Calculations with PBEsol in the unnamed code were used to find the share of As replaced by P at which the lattice parameter b of Ga2In2Sb3As (Cm) came to 4.349 Å, to within 0.003 Å. Runs were available for 0, 33.3, 66.7 and 100 %, and only for these.

The search began at 33.3 %, which gave 4.367 Å. The value was above the target. With one run only the direction was unknown, so 100 % was tried next, giving 4.341 Å. The straight line through the last two points crossed the target at about 79 %. At 66.7 %, the nearest setting, the result was 4.354 Å. The closest result was 4.354 Å, obtained with 66.7 %. No setting fell within the tolerance: the neighbouring settings 66.7 % and 100 % gave results on either side of 4.349 Å, and a straight line between them reached it at about 80 %.

The runs described above are listed below in the order in which they were carried out.

```
share replaced (%)  b (Å)
33.3                4.367
100                 4.341
66.7                4.354
```